Which of the 11 crystals of space group P31m reaches a transverse speed of sound of 4.2 km/s, within 0.1 km/s, follows from calculations with PET-MAD-S 1.6 in UPET, run for one candidate at a time. Each candidate comes with a known mean atomic mass, given below.

```
candidate,mean atomic mass (u)
Sc2AlIn3N6,45.4
Al5GaAs6,54.5
Al5GaSb6,77.9
Si6Ge5C,45.3
B6P5N,19.5
Al5GaN6,24.1
Ga5SbAs6,76.7
Al2InB3N6,23.8
Al5GaP6,32.5
YIn5N6,62.3
Si2GeSn,61.9
```

Among crystals of space group P31m, a higher mean atomic mass mostly goes with a lower transverse speed of sound, according to earlier results. The search uses this to choose candidates.

The first result, for Al5GaN6, is 5.7 km/s. The result exceeds the target. The search moves to a higher mean atomic mass and takes Si6Ge5C (45.3 u), which gives 4.0 km/s. Too low. A candidate with a lower mean atomic mass follows, namely Al5GaP6 at 32.5 u, and yields 4.3 km/s. This crystal is the one the search looks for, so the search stops here.